**Finding the pressure that gives AlInAsP (Pmm2) a target lattice parameter b**

For AlInAsP (Pmm2), which pressure brings the lattice parameter b to 4.107 Å, within 0.001 Å? Each trial is a WC calculation in SIESTA 5.4.2. The available settings are 0, 0.5, 1 and 1.5 GPa. There are no runs at any other setting.

First run, at 1 GPa: 4.090 Å.

The value so far is too low. Since pressure usually shortens the lattice parameters, the next setting to try is 0 GPa, on the side that this points to. It gives 4.108 Å.

Inside the tolerance. The search finishes after two runs.

For exactly 4.107 Å, interpolation between runs gives about 0.056 GPa.